I wanted to find the pressure at which Sr2ZrTiO6 (Amm2) has a band gap of 2.717 eV (tolerance 0.010 eV), so I ran SIESTA with PW91 at several settings. The crystal structures I started from were relaxed with PBEsol. Any run I do has to be at one of 0, 2, 4, 6 and 8 GPa, as no other settings are possible.

I started at 0 GPa and got 2.788 eV. The value from my first run was too high, and that run had used the last setting available in that direction. That left one side only, so I tried 2 GPa and got 2.721 eV. That falls within the tolerance, so I did not need further runs. It took two runs in all.